Searching crystals of space group Pm that contain sulfur for one with the wanted minimum direct gap

To find a crystal with a minimum direct gap of 1.01 eV (within 0.04 eV) among 9 crystals of space group Pm that contain sulfur, I ran HSE06 calculations in VASP, one candidate after another. Bear in mind that the structures were relaxed with a different method, PBE+D3(BJ), before these runs. We already have the mean atomic mass for all of them, as listed here.

| candidate | mean atomic mass (u) |
|---|---|
| ZrSnSe2S2 | 72.00 |
| Sn4SeS7 | 64.85 |
| Ga8Te2Se5S | 77.49 |
| Al8Te2Se5S | 56.12 |
| ZrTiSeS5 | 47.30 |
| WMoSeS3 | 75.82 |
| In8Te2Se5S | 100.04 |
| GeSnSe2S2 | 68.90 |
| Sb4Te4SeS | 110.85 |

Among crystals of space group Pm that contain sulfur, a higher mean atomic mass usually goes with a smaller minimum direct gap, at least in earlier results. That steered which candidates I picked.

I started with Sb4Te4SeS, which came out at 0.31 eV.

With the result too low, I turned to Ga8Te2Se5S, which has a lower mean atomic mass (77.49 u), and obtained 1.37 eV.

That is too high, so the next candidate had a higher mean atomic mass: In8Te2Se5S, at 100.04 u. It gave 0.99 eV.

So this is the crystal in question, and the search ended after three runs.